The task is to find, among 15 crystals that contain indium, one with an effective electron mass of 0.39 mₑ, give or take 0.01 mₑ. Each candidate is calculated in turn with PBE+D3(BJ) in CP2K 2026.2. The geometries used here were relaxed in advance with PBEsol.

For each candidate, the band gap comes from earlier calculations. They are listed below.

```
candidate            band gap (eV)
InAsO4 (P3_121)                2.4
LiInPI (R3m)                   0.7
AlIn5As2P4 (Cm)                0.5
AlGaInP3 (Cm)                  1.6
Al4InP5 (R3m)                  1.2
Al2GaIn2Sb5 (Cm)               0.4
Ga3InO6 (Cm)                   1.7
Zn2Al2GaInO8 (C2/m)            2.5
Al3InAs4 (Cc)                  1.3
AlGaInP3 (Imm2)                1.5
AlGaInP3 (P3m1)                1.2
AlGa8InAs10 (P-4)              0.4
AlGaIn4P6 (Cm)                 1.0
Al3InB2N6 (P1)                 3.3
Zn2AlGa2InO8 (Pm)              1.5
```

For crystals that contain indium, the band gap and the effective electron mass tend to rise together. Earlier results show that a larger band gap mostly means a larger effective electron mass. The search follows that hint. The first calculation is for AlGaInP3 (Cm). It yields 0.36 mₑ. The result falls short. We turn to a crystal with a larger band gap: InAsO4, at 2.4 eV. Its result is 0.38 mₑ. It lies within the tolerance, so this is the crystal that was sought. The search took two runs.